# Screening crystals that contain aluminium for one particular minimum direct gap

Among 10 crystals that contain aluminium, we look for a minimum direct gap of 2.35 eV, within 0.09 eV. Calculations with r2SCAN in GPAW handle one candidate at a time. The geometries used here were relaxed in advance with PBEsol. The mean atomic mass of each candidate is known in advance, as the table shows:

\begin{tabular}{lr}
\hline
candidate & mean atomic mass (u) \\
\hline
GaAlP2 (R3m) & 39.66 \\
AlGaCu2O4 (P-3m1) & 35.97 \\
VAlO4 (I4\_1/a) & 23.65 \\
YAl2GaN4 (P-42m) & 33.58 \\
AlGa2P3 (Cm) & 43.23 \\
GaAl3N4 (Cm) & 25.84 \\
AlGa2AsP2 (Imm2) & 50.55 \\
Al5InP6 (P3m1) & 36.30 \\
Al2O3 (Pbcn) & 20.39 \\
Al2Te3 (Cc) & 87.35 \\
\hline
\end{tabular}

In earlier results for crystals that contain aluminium, those with a higher mean atomic mass mostly had a smaller minimum direct gap. This rule shapes which candidate comes next.

Starting with AlGa2AsP2, we get 1.93 eV. The result is too low. The next pick is AlGa2P3, with a lower mean atomic mass of 43.23 u. It returns 2.00 eV. This is below the target. A candidate with a lower mean atomic mass should help, and Al5InP6 has one, at 36.30 u. Its result is 2.48 eV. A linear estimate from the last two results points to a mean atomic mass near 38.18 u. The closest remaining candidate is GaAlP2, with 39.66 u. Its result is 2.36 eV. This crystal matches 2.35 eV closely enough. The search is over.